**Choice of the pressure for a wanted volume per atom in Sb (bcc)**

The volume per atom of Sb (bcc) is to be brought to 26.910 Å³, within 0.090 Å³. The required pressure is found by runs with SevenNet-l3i5, done in SevenNet. The runs are limited to 0, 1, 2 and 4 GPa.

First, 0 GPa is tried. It gives 27.442 Å³.

1 GPa is chosen next. The reason is that the current value is too high and pressure lowers the volume per atom. The run at 1 GPa gives 26.948 Å³.

This lies within the tolerance of the target. The search is finished after two runs.